A target volume per atom of 14.69 Å³ for Ni2AuSn (P4/mmm), within 0.01 Å³, is approached by varying the share of Ni replaced by Co, with each run computed using PET-OMat-S in UPET 0.3.1. Runs could be performed at 0, 25, 50, 75 and 100 % only.

At 75 %, a value of 14.71 Å³ is obtained. Since the value is too high and its dependence on the setting is not yet known, a run at 50 % is added, giving 14.75 Å³.

Since the previous step increased the deviation, a run on the opposite side, at 100 %, is performed and gives 14.69 Å³. The result falls within the tolerance, and the search was terminated at this point.